# Which strain along [0001] under uniaxial stress brings Hg3Te2Se (P3m1) to the wanted volume per atom

At which strain along [0001] under uniaxial stress does Hg3Te2Se (P3m1) reach a volume per atom of 32.637 Å³, within 0.020 Å³? I worked this out with PBEsol calculations in GPAW 26.7.0. For the setting itself, the options are limited to -3.6, -2.4, -1.2 and 0 %.

At -3.6 %, the first result was 32.156 Å³.

With the current value too low, and given that stretching a crystal usually gives it more volume, the sensible next step was -2.4 %. It produced 32.312 Å³.

A linear estimate from the last two runs gives about +0.1 %. Running at 0 %, the nearest setting available, gave 32.632 Å³.

That was close enough, so the search ended after three runs.